The substitution energy of indium-doped crystals: a screening study

Among 14 indium-doped crystals, a crystal with a substitution energy of 4.36 eV, within 0.30 eV, is sought. Each candidate is calculated in turn with PBE using VASP.

Earlier calculations give the following values of change in volume per atom for the candidates.

| candidate | crystal structure | defect | change in volume (%) |
|---|---|---|---|
| Cu2SnBi | P-6m2 | In-doped, cell of 32 atoms | -0.107 |
| Si3GeO8 | Cmmm | In-doped, cell of 24 atoms | 8.204 |
| AlAgO2 | R-3m | In-doped, cell of 28 atoms | 4.504 |
| SnO2 | P4_2/mnm | In-doped, cell of 24 atoms | 1.603 |
| Ge2SnTeSe2 | P3m1 | In-doped, cell of 24 atoms | -0.854 |
| ZnAg2 | I4/mmm | In-doped, cell of 27 atoms | 2.009 |
| NaAgSn | P6_3/mmc | In-doped, cell of 36 atoms | -0.157 |
| ZrTiO4 | I-4m2 | In-doped, cell of 30 atoms | 3.023 |
| NiO | rock salt | In-doped, cell of 32 atoms | 3.732 |
| Si2GeO6 | C2 | In-doped, cell of 36 atoms | 3.760 |
| Al2SbAs | P-4m2 | In-doped, cell of 32 atoms | 1.248 |
| Si7Ge2C3 | Cm | In-doped, cell of 36 atoms | 0.981 |
| GaFeO3 | R32 | In-doped, cell of 40 atoms | 1.869 |
| MgZnO2 | Ama2 | In-doped, cell of 32 atoms | 2.657 |

Among indium-doped crystals, those with a larger change in volume per atom have mostly had a higher substitution energy in earlier results, and the search uses this as a guide.

First, In-doped Si7Ge2C3 is calculated. Its substitution energy is 1.32 eV. The value lies below the target, so In-doped NiO, whose change in volume per atom is larger at 3.732 %, is calculated next. It gives -1.27 eV. The result for In-doped NiO moved away from the target, contrary to the working rule, so the change in volume per atom does not determine the outcome alone. The search continues. With the result too low, the search turns to a larger change in volume per atom. In-doped Si3GeO8, with 8.204 %, gives 6.24 eV. Too high. Moving to a smaller change in volume per atom, the next candidate is In-doped AlAgO2 (4.504 %), with a result of 4.34 eV. The search ends here, since this crystal meets the target within the tolerance.